Among 12 crystals of three elements, a crystal with a mean nearest-neighbour distance of 1.76 Å, within 0.06 Å, is sought. Each candidate is calculated in turn with PBEsol using VASP 6.6.1.

For every candidate, the mean atomic mass is known in advance, as listed here.

```
candidate,structure,mean atomic mass (u)
AlIn5Sb6,P3m1,111.0
TaNb4N5,R-3m,62.3
HfTiN2,R3m,63.6
W2MoSe9,Cmmm,97.9
Si2GeSn3,P3m1,80.8
LiIn2Bi,Heusler,111.4
PdPtS2,I4_122,91.4
ZnGeH6,R-3,18.0
Ba4SeS3,Pm-3m,90.6
Y2BiSb,R-3m,127.1
NbBC2,P6_3mc,31.9
LaTaO4,Cmc2_1,64.0
```

Among crystals of three elements, those with a higher mean atomic mass have mostly had a larger mean nearest-neighbour distance in earlier results, and the search uses this as a guide. The search starts with TaNb4N5, which gives 2.18 Å. With the result too high, the search turns to a lower mean atomic mass. NbBC2, with 31.9 u, gives 1.76 Å. This matches the target within the tolerance, so this crystal is the one sought.